## Finding the pressure that gives LaScO3 (P3m1) a wanted volume per atom

Question: at what pressure is the volume per atom of LaScO3 (P3m1) equal to 13.8 Å³, within 0.1 Å³? Method: MACE-MPA-0 calculations with MACE 0.3.16. Keep in mind that runs can be done at 0, 4, 8 and 16 GPa and nowhere in between.

Start with 0 GPa: the result is 14.3 Å³.

The value is too high. Since pressure lowers the volume per atom, the next setting to try is 4 GPa, which gives 13.8 Å³.

This meets the target within the tolerance, and the search ends.